The aim is to find the share of Sc replaced by Y at which the mean nearest-neighbour distance of Sc5InN6 (C2/m) equals 2.292 Å, within a tolerance of 0.009 Å. The calculations use PBE in VASP. The set of settings at which calculations were possible is limited to 0, 40, 60, 80 and 100 %.

The starting point is 0 %, for which the calculation returns 2.244 Å.

A value that is too low at an extreme setting leaves only one direction open. Accordingly, 40 % was examined next, and it gave 2.288 Å. The result is therefore within the tolerance, and the search concludes.